## Which biaxial strain in the (001) plane gives the wanted in-plane stress for Ru2BrCl5 (Amm2)

At which biaxial strain in the (001) plane does the in-plane stress of Ru2BrCl5 (Amm2) equal -2.627 GPa, within 0.200 GPa? Calculations with rev-vdW-DF2 in CP2K 2026.2 settle it. Settings are fixed in advance. They are -3, -1.5, +1.5 and +3 %, and runs are possible at these only.

The search starts at -1.5 %. The result is -1.264 GPa. The value so far is too high. It is known that more stretching needs more tensile stress. The next setting is therefore -3 %. It gives -2.758 GPa. This is within the tolerance. The search ends.